Choosing the biaxial strain in the (111) plane at which TaC (rock salt) attains a required mean nearest-neighbour distance

For TaC (rock salt), which biaxial strain in the (111) plane gives a mean nearest-neighbour distance of 2.201 Å, within 0.002 Å? We answer this with calculations in CP2K, using rev-vdW-DF2. Calculations can be run only at the following settings: -3.6, -2.4, -1.2 and 0 %.

We begin at 0 %, which gives 2.224 Å. The current value is too high. It is known that stretching a crystal usually moves its atoms apart, so the appropriate next step is −1.2 %, for which the value is 2.212 Å.

A straight line through the last two runs reaches the target at about −2.3 %. The nearest available setting is −2.4 %, which gives 2.201 Å. Since this is close enough to 2.201 Å, the search ends at this point.